Task: find the biaxial strain in the (10-10) plane at which the mean nearest-neighbour distance of MoP (WC type) reaches 2.432 Å, within 0.002 Å. Calculations use vdW-DF-cx in Quantum ESPRESSO 7.5. The calculations cover -2, -1, 0, +1 and +2 %. No other settings are available.

At 0 %, the first calculation gives 2.446 Å. Current result: too high. From physics, stretching a crystal usually moves its atoms apart. So the search moves to -2 %. Result: 2.419 Å. By a straight line through the last two results, the target lies at about -1.0 %. Closest setting: -1 %. It gives 2.432 Å. That meets the target of 2.432 Å within the tolerance. No further runs are needed.